Using PBEsol in VASP 6.6.1, we search for the strain along [010] under uniaxial stress that gives Al3GaP4 (Cm) a minimum direct gap of 1.522 eV, within a tolerance of 0.010 eV. Keep in mind that the runs are limited to 0, +1.2, +2.4 and +3.6 %.

At +2.4 %, the first result is 1.427 eV. Too low so far. A second run at +1.2 %, to learn the direction, gives 1.524 eV. That is within the tolerance, so the search ends here after two runs.